Screening crystals of space group P3_121 by minimum direct gap

Target: a minimum direct gap of 2.566 eV, within 0.100 eV. Candidates: 9 crystals of space group P3_121. I calculate them one by one with PBE, in GPAW. The geometries come from an earlier PBEsol relaxation.

I already have the mean atomic mass for each candidate. It is listed here:

| candidate | mean atomic mass (u) |
|---|---|
| HfO2 | 70.2 |
| InAsO4 | 42.3 |
| SrLi2SiO4 | 24.2 |
| GaAsO4 | 34.8 |
| Li2SiPbO4 | 39.1 |
| CO2 | 14.7 |
| GeO2 | 34.9 |
| BeF2 | 15.7 |
| AlNO4 | 17.5 |

For crystals of space group P3_121, I know from earlier results that the minimum direct gap is mostly smaller when the mean atomic mass is higher. I pick candidates accordingly.

1. GaAsO4 comes first. It gives 3.286 eV.
2. Too high. Moving to a higher mean atomic mass, the next choice is InAsO4 (42.3 u), which yields 2.585 eV.

So this is the one, and I stop here.